### Strain along [111] under uniaxial stress required for a given density of Ge (diamond)

Question: at which strain along [111] under uniaxial stress does the density of Ge (diamond) reach 5.19 g/cm³, within 0.01 g/cm³? Calculations with PBEsol in GPAW are used to answer it. The settings at which a run can be performed are -1.6, -0.8, 0, +0.8 and +1.6 %, and no intermediate values are available.

Starting point: 0 %, with a result of 5.24 g/cm³. So far the result is too high. It is known that stretching a crystal usually lowers its density. The next setting is therefore +1.6 %, and it yields 5.19 g/cm³. The result matches 5.19 g/cm³ within the tolerance. The search ends here.